The goal is a crystal with a density of 13.301 g/cm³, within 0.500 g/cm³. The candidates are 12 crystals of space group P6_3/mmc. We compute them one after another with PBEsol in the unnamed plane-wave code.

The mean atomic mass is already known for every candidate, as listed below.

```
candidate,mean atomic mass (u)
V2InN,57.7
ZrPt3,169.1
TiTa2AlC2,76.8
CaCuAs,59.5
ScOs2,141.8
LaZnTl,136.2
NbPt3,169.5
Co3Mo,68.2
AlAgO2,41.7
Ta4AlC3,98.4
Al11InO17,23.6
GaRu3Ge2,86.4
```

Previous results on crystals of space group P6_3/mmc indicate that the density is mostly higher where the mean atomic mass is higher. The search relies on this trend.

Our first candidate, NbPt3, yields 18.292 g/cm³.

The value lies above the target, so we move to a lower mean atomic mass. Ta4AlC3 has 98.4 u and gives 12.962 g/cm³.

With this result inside the tolerance, the search identifies this crystal and stops.